Which of 11 crystals that contain lithium has an effective electron mass of 0.77 mₑ, within 0.03 mₑ? I calculate the effective electron mass with PBEsol in Quantum ESPRESSO, one candidate at a time. The crystal structures used here had already been relaxed with PBE.

For each candidate, the minimum direct gap is known from earlier calculations and is given here.

```
candidate	minimum direct gap (eV)
Li2TaSbO6 (R3)	3.121
LiInTe2 (I4/mcm)	0.544
LiBiTe2 (R-3m)	1.037
Li2CdSiO4 (C222_1)	2.784
Li3LaSeC (P3m1)	1.714
Li2SnF6 (P-31m)	4.954
NaLi2F3 (I4/mmm)	7.163
LiCuS (P6_3/mmc)	0.709
LiIO4 (I4_1/a)	2.247
LiTa2AuO6 (R3)	1.778
Li2TaAsO6 (R3)	2.966
```

For crystals that contain lithium, earlier results suggest that the effective electron mass is mostly larger where the minimum direct gap is larger. I let this guide the search.

The first candidate is Li2TaSbO6. Its effective electron mass comes out as 0.67 mₑ. That is too low, so I turn to a crystal with a larger minimum direct gap: Li2SnF6, whose minimum direct gap is 4.954 eV. It gives 0.79 mₑ. With this crystal I have found the one with 0.77 mₑ, after two runs in all.